The aim here is to find the biaxial strain in the (100) plane for which Al5Ga2As7 (C2) has a mean nearest-neighbour distance of 2.4743 Å, within 0.0030 Å, using PET-OMat-S+D3(BJ) calculations in UPET 0.3.1. Runs are limited to -3, -1.5, 0, +1.5 and +3 %, and no intermediate settings are available.

The first run, at 0 %, gives 2.4548 Å.

So far the value is too low. It is known that stretching a crystal usually moves its atoms apart. The search therefore moves to +1.5 %, which gives 2.4657 Å.

From the last two runs, a linear estimate puts the target at roughly +2.7 %. The run at +3 %, the nearest available setting, gives 2.4762 Å.

This lies within the tolerance, and the search is complete after three runs in total.